# Search over biaxial strain in the (110) plane for a target volume per atom of Fe2CoGe (F-43m)

Runs with MACE-MPA-0 in MACE were carried out on Fe2CoGe (F-43m) to find the biaxial strain in the (110) plane that gives a volume per atom of 11.566 Å³, within 0.030 Å³. The choice of setting is confined to -2, -1, 0, +1 and +2 %, as runs cannot be performed anywhere else.

A first run was made at 0 %, giving 11.841 Å³. It is known that stretching a crystal usually gives it more volume. As the current value is too high, -2 % is chosen for the next run, and a value of 11.554 Å³ is obtained. As the target is reached within the tolerance, the search is stopped. Two runs were made in all. By interpolation between the runs, a value of exactly 11.566 Å³ is expected at about -1.92 %.